# Worked exercise: setting the in-plane stress of Si7Sn (R3m) through the biaxial strain in the (0001) plane

We wanted to find the biaxial strain in the (0001) plane at which the in-plane stress of Si7Sn (R3m) came to -1.562 GPa, within 0.300 GPa, and answered this with GFN1-xTB calculations in tblite. Runs could be carried out only at -2, -1, +1 and +2 %, so the search was restricted to these settings.

We began at -2 % and obtained -3.142 GPa. Given a value that was too low, and given that more stretching needs more tensile stress, the search moved to +1 %. The calculation returned 1.527 GPa. From the last two runs, a linear estimate put the target at about -1.0 %. The nearest setting we could use was -1 %. It gave -1.603 GPa. At -1 %, the value of -1.603 GPa met the target, and three runs had been needed in all.

The table below lists every run described above, in the order in which it was carried out.

| strain (%) | in-plane stress (GPa) |
|---|---|
| -2 | -3.142 |
| 1 | 1.527 |
| -1 | -1.603 |